I searched for the biaxial strain in the (0001) plane at which the calculated maximum atomic spin moment of CaMn2Sb2 (P-3m1) equals 4.00 μB within 0.01 μB. All runs used r2SCAN in VASP. The structures used here had previously been relaxed with PBEsol. I could run the calculations only at the following settings: 0, +1, +2 and +3 %.

I began at 0 %, which gave 3.97 μB.

At the extreme setting used first, the result came out too low. This left settings on one side only, and the following run, at +1 %, gave 4.00 μB.

Since this value lies within the tolerance, no further runs were needed, and the search took two runs in total.